The task is to find which of 8 crystals of space group Fm-3m has an effective electron mass of 0.47 mₑ, within 0.02 mₑ. We calculate the effective electron mass for one candidate at a time with PBEsol in SIESTA. From earlier calculations we already know the band gap of every candidate. The values are collected here:

```
candidate   band gap (eV)
Na6S2ClO8F          4.844
Cs2SiF6             7.484
Cs2GeF6             6.142
Cs2SnF6             5.408
LaYAl2O6            3.052
Ba2TiPbO6           1.229
CdAg6Cl8            1.128
Na3YF6              5.259
```

Within crystals of space group Fm-3m, earlier results link the two properties. Crystals with a larger band gap mostly have a larger effective electron mass, and we pick the next candidate with this in mind.

For Ba2TiPbO6, the first crystal we try, the result is 0.36 mₑ. We are below the target. The next crystal, LaYAl2O6, has a larger band gap (3.052 eV) and gives 0.48 mₑ. This is the one we were looking for, found after two runs.